The aim is to find, by calculation with PBEsol in GPAW, the biaxial strain in the (001) plane for which the density of CsSnI2Cl (Pmmm) equals 4.391 g/cm³ within 0.004 g/cm³. Calculations are available at -0.5, 0, +0.5 and +1 % and at no other settings.

The search opens with a run at 0 %, which gives 4.421 g/cm³.

The value so far is too high. Since stretching a crystal usually lowers its density, the next setting is +1 %, which gives 4.365 g/cm³.

A linear estimate from the last two results puts the target near +0.54 %. The closest setting that can be used is +0.5 %, where the result is 4.393 g/cm³.

That is close enough to the target of 4.391 g/cm³, so no further run is needed.